The task is to find, among 9 crystals that contain sulfur, a crystal with a transverse speed of sound of 3.10 km/s to within 0.07 km/s. Each candidate is calculated in turn with PET-OMAD-S in UPET.

Earlier calculations provide the volume per atom for every candidate, as summarised below.

| candidate | volume per atom (Å³) |
|---|---|
| Zn3TeS2 (P3m1) | 22.0 |
| YScS2 (P4/mmm) | 18.9 |
| Ni3S2 (R32) | 12.8 |
| Hf4SiGe3S4 (I-42m) | 16.7 |
| Pb4TeS3 (Pm-3m) | 28.0 |
| CdHg3S4 (P-43m) | 25.2 |
| MgHg3Se2S2 (P3m1) | 26.4 |
| PdAsS (P2_13) | 17.4 |
| YAg2PS4 (C2/m) | 18.5 |

The choice of candidates was guided by earlier results for crystals that contain sulfur, in which a larger volume per atom mostly came with a lower transverse speed of sound. Starting with PdAsS, the calculated transverse speed of sound is 2.48 km/s. This is too low, so a crystal with a smaller volume per atom comes next: Ni3S2, whose volume per atom is 12.8 Å³. It gives 3.10 km/s. After two runs, Ni3S2 gives 3.10 km/s, which meets the target of 3.10 km/s.